Question: which of 9 crystals that contain antimony has a transverse speed of sound of 1.84 km/s, within 0.05 km/s? The transverse speed of sound is calculated one candidate at a time with PBEsol in VASP. Each candidate's volume per atom is already known from earlier calculations, as listed below.

| candidate | structure | volume per atom (Å³) |
|---|---|---|
| Ga4SbAs2P | Pm | 23.4 |
| RuSb2 | Pnnm | 21.0 |
| AlGa4Sb5 | I-4m2 | 28.7 |
| Al2GaSb2As | Cm | 27.0 |
| InSbTe2 | R-3m | 30.8 |
| Al4Sb2AsP | Cm | 25.2 |
| AlSb | NiAs type | 23.1 |
| GaTlSb2 | P-4m2 | 32.4 |
| K3NaMg4Sb4 | I4mm | 30.4 |

The choice of candidates follows a trend seen earlier for crystals that contain antimony. Those with a larger volume per atom mostly have a lower transverse speed of sound.

Starting with AlSb: 1.99 km/s.

Above target. Next is Ga4SbAs2P, with a larger volume per atom of 23.4 Å³: 2.77 km/s.

The result for Ga4SbAs2P moved away from the target, against the rule of thumb. Volume per atom is not all that counts. The search continues. To bring the value down, InSbTe2 is chosen for its larger volume per atom (30.8 Å³). Result: 1.85 km/s.

This crystal matches the target within the tolerance, which ends the search after three runs.